We seek the biaxial strain in the (001) plane for which the strain normal to the plane of Cu2Sb (P4/nmm) equals 1.4 % within 0.1 %. The calculations are done with r2SCAN using the unnamed code. Runs were possible only at the settings -1.5, -0.75, +0.75 and +1.5 %.

At +1.5 %, the calculation yields -1.3 %. The value obtained so far is too low. Since a crystal that is stretched in a plane usually gets thinner across it, the search moves to +0.75 %. This run gives -0.7 %. Fitting a straight line to the last two runs points to about -1.87 %. We take -1.5 % as the nearest option. The result is 1.4 %. The tolerance is met, and the search stops after three runs.